The task is to find, among 10 crystals that contain nitrogen, one whose minimum direct gap equals 1.9 eV within 0.1 eV. Calculations with r2SCAN+rVV10 in VASP are done one candidate at a time. The structures used here come from an earlier relaxation with rev-vdW-DF2. We already know the mean atomic mass of all candidates. It is listed below.

| candidate | structure | mean atomic mass (u) |
|---|---|---|
| AlBN2 | P-62m | 16.5 |
| Sc2B3N5 | Fmm2 | 19.2 |
| AlB2N3 | P6_3/mmc | 15.1 |
| ScAlBN3 | P3m1 | 20.8 |
| AlBN2 | C2/m | 16.5 |
| In2B3N5 | Fmm2 | 33.2 |
| CuBiNCl | R3m | 80.5 |
| CuBiHN | R3m | 71.9 |
| GaB5P3N3 | P-6m2 | 21.6 |
| ScAlBN3 | Cmcm | 20.8 |

Among crystals that contain nitrogen, a higher mean atomic mass mostly goes with a smaller minimum direct gap. We use this to guide the search.

The search starts with GaB5P3N3, which gives 0.8 eV.

The result lies below the target. We therefore turn to a crystal with a lower mean atomic mass: AlB2N3, at 15.1 u. Its value is 2.9 eV.

A straight line through the last two results puts the target at a mean atomic mass of about 18.2 u. Of the remaining candidates, Sc2B3N5 comes nearest, at 19.2 u. It gives 1.8 eV.

The result matches the target of 1.9 eV. This crystal is the one sought.